**Screening crystals that contain indium by mean nearest-neighbour distance**

There are 12 crystals that contain indium to choose from, and the goal is a mean nearest-neighbour distance of 2.447 Å within 0.020 Å. Candidates are calculated in turn with PET-OMat-S in UPET 0.3.1. The following list gives the mean atomic mass of each candidate, known in advance.

| candidate | structure | mean atomic mass (u) |
|---|---|---|
| GaIn4Sb2As3 | R3m | 99.73 |
| MnInNiCu | P4/mmm | 73.00 |
| YGaInP3 | C2/m | 61.06 |
| In2SbAs | R-3m | 106.58 |
| Zr4AlInC2 | P-6m2 | 66.34 |
| SrVInO4 | I4mm | 45.34 |
| AlIn3Sb4 | Cm | 107.31 |
| InAs | Pa-3 | 94.87 |
| Sr2LaIn | Heusler | 107.24 |
| Al2GaIn5Se8 | C2 | 83.10 |
| In5Sb4P | R3m | 109.21 |
| InGeSbTe4 | I-4m2 | 117.09 |

Among crystals that contain indium, a higher mean atomic mass has mostly gone with a larger mean nearest-neighbour distance in earlier results, so the next candidate is chosen accordingly. The first candidate is Sr2LaIn, with a mean nearest-neighbour distance of 3.677 Å. That is too high, so the next pick has a lower mean atomic mass: SrVInO4, with 45.34 u. It gives 2.084 Å. Drawing a straight line through the last two results gives a mean atomic mass of roughly 59.45 u. The closest remaining match is YGaInP3 at 61.06 u, with a result of 2.673 Å. The closest we got was 2.673 Å for YGaInP3. Based on the computed values and the rule the search followed, the mean atomic mass we are looking for should lie between 45.34 u and 61.06 u. There is no untried candidate in that range, so the search stops here.